**Solution: a crystal among point defects in crystals that contain gallium with a set change in volume per atom**

The task is to find, among 9 point defects in crystals that contain gallium, one whose change in volume per atom is 0.387 % to within 0.090 %. Each candidate is calculated separately with PBE+D3(BJ) in VASP.

We begin from earlier calculations, which give the following distance to the site's neighbours for the candidates.

| candidate | crystal structure | defect | mean distance to neighbours (Å) |
|---|---|---|---|
| GaInTeSe | P3m1 | 25% P | 2.507 |
| GaInSe2 | P3m1 | 8.33% Ge | 2.588 |
| Ga4Te2SeS | P3m1 | 6.25% Sn | 2.763 |
| Ga3InSe4 | P3m1 | 6.25% Sb, −1% biaxial strain in the (0001) plane | 2.838 |
| GaIn3Se4 | P3m1 | Al-doped, cell of 32 atoms | 2.530 |
| Ga4SeS3 | P3m1 | Br-doped, cell of 32 atoms | 2.692 |
| Ga2TeSe | R3m | Bi-doped, −1% biaxial strain in the (0001) plane, cell of 28 atoms | 2.693 |
| GaTlSeS | P3m1 | I-doped, cell of 32 atoms | 2.810 |
| Ga3P3H2 | R3m | Te-doped, cell of 32 atoms | 2.644 |

Among point defects in crystals that contain gallium, a larger distance to the site's neighbours mostly goes with a larger change in volume per atom, according to earlier results. We use this to choose the next candidate.

1. For the first candidate, Al-doped GaIn3Se4, the calculation gives 0.031 %.
2. Since the value is too low, we choose Te-doped Ga3P3H2, whose distance to the site's neighbours is larger, at 2.644 Å. Its result is 3.485 %.
3. This is too high, so the next candidate should have a smaller distance to the site's neighbours: GaInSe2 with 8.33% Ge, with 2.588 Å. It gives 0.335 %.

The search is therefore complete after three runs, and this crystal is the answer.